For W3MoO12 (Pmm2), the strain along [010] under uniaxial stress is sought at which the transverse strain equals -0.5 % within a tolerance of 0.1 %. The calculations use PET-OMAD-S in UPET 0.3.1. At settings other than -2.4, -1.2, +1.2 and +2.4 %, no runs could be done.

A first run is made at -1.2 %. It gives 0.5 %. It is known that a crystal that is stretched in one direction usually shrinks across it. With the current value too high, the search therefore moves to +2.4 %, where the result is -0.9 %. By a linear estimate based on the last two runs, the target lies at about +1.4 %. The next run is therefore at +1.2 %, with the result -0.4 %. The deviation from the target is now within the tolerance, and the search is concluded.

For reference, the complete sequence of runs is given below.

| strain (%) | transverse strain (%) |
|---|---|
| -1.2 | 0.5 |
| 2.4 | -0.9 |
| 1.2 | -0.4 |